Aim: find among 11 crystals that contain potassium one whose Young's modulus is 176.86 GPa, within 9.00 GPa. Candidates are run one by one with MACE-MPA-0 in MACE.

The table below gives the mean nearest-neighbour distance of every candidate, taken from earlier calculations.

| candidate | mean nearest-neighbour distance (Å) |
|---|---|
| KCrS2 (R-3m) | 2.62 |
| KNbO3 (R3m) | 2.09 |
| KPbCl3 (cubic perovskite) | 3.09 |
| KNaPt4Se3S3 (Cm) | 2.52 |
| K2La2Si3O10 (I4/mmm) | 1.96 |
| K2NbVO6 (Fm-3m) | 2.11 |
| KLaHf2O6 (Pmm2) | 2.19 |
| KNa2PS4 (I-42m) | 2.41 |
| K3Ta2NbO9 (P4/mmm) | 2.18 |
| KMg9Co2 (P6/mmm) | 2.76 |
| KHf2TiO6 (C2/m) | 2.07 |

Earlier results for crystals that contain potassium show that those with a larger mean nearest-neighbour distance mostly have a lower Young's modulus, which guides the choice here.

The first candidate is KHf2TiO6, and its Young's modulus comes out as 90.76 GPa. Below target, hence a candidate with a smaller mean nearest-neighbour distance: K2La2Si3O10, with 1.96 Å, giving 182.82 GPa. This is the crystal we were looking for, so the search stops here.